The question was which strain along [0001] under uniaxial stress brings the volume per atom of CoPtO2 (R-3m) to 10.13 Å³, give or take 0.01 Å³. I answered it with AM05 runs in SIESTA. We can only run it at -1.5, 0, +1.5 and +3 %.

I began with a run at 0 %. It came out at 10.10 Å³.

So far the value is too low. Since stretching a crystal usually gives it more volume, the next setting should be +3 %. It gives 10.21 Å³.

A linear estimate from the last two runs puts the target near +0.8 %. I used +1.5 %, the closest setting available. The result was 10.15 Å³.

I could not reach 10.13 Å³. The neighbouring settings 0 % and +1.5 % bracket it, but both results are outside the tolerance. +1.5 % is closest, with 10.15 Å³. A straight line between them crosses the target near +0.9 %.

For reference, this is the full list of runs in the order they were done.

```
strain (%)	volume per atom (Å³)
0	10.10
3	10.21
1.5	10.15
```